Calculations with MACE-MPA-0, run in MACE 0.3.16, are used here to find the pressure that brings the density of CuPt (R-3m) to 15.7 g/cm³ within 0.1 g/cm³. Here the choice is restricted: a run can be set up at 0, 5, 10, 15 and 20 GPa, but nowhere else.

At 0 GPa, the starting point, the result is 15.3 g/cm³. It is well established that pressure raises the density. Given that the current value is too low, 10 GPa is the natural next choice, and it yields 16.0 g/cm³. A straight line through the last two runs reaches the target at about 5.7 GPa. The nearest available setting is 5 GPa, which gives 15.7 g/cm³. This lands close enough to the target of 15.7 g/cm³, and the search stops there.